For GaCuO2 (R-3m), the pressure is sought at which the volume per atom equals 10.6 Å³ within a tolerance of 0.1 Å³. The volume per atom is calculated with PBEsol using ABINIT. Calculations are available only at 0, 2.5, 5 and 10 GPa.

Initially, a run is made at 0 GPa. It returns 11.0 Å³. So far the result is too high. It is known that pressure lowers the volume per atom. The search therefore moves to 2.5 GPa, and the result there is 10.8 Å³. On a linear estimate from the last two points, the target would be met at about 5.0 GPa. A run at 5 GPa, the nearest setting available, gives 10.6 Å³. The value is thus close enough to the target of 10.6 Å³, and the search concludes.